The strain along [100] under uniaxial stress at which the mean nearest-neighbour distance of W4TeS7 (Cm) reaches 2.438 Å within 0.001 Å is sought. It is determined by GFN1-xTB calculations with tblite 0.8.0. Only -1.6, -0.8, 0, +0.8 and +1.6 % are supported as settings for new runs.

A first run is made at 0 %, giving 2.440 Å. It is known that stretching a crystal usually moves its atoms apart. With the current value too high, -0.8 % was therefore chosen next, and 2.437 Å was obtained. Since the target is reached within the tolerance, the search is complete. An exact 2.438 Å would correspond to about -0.533 %, as interpolated between the runs.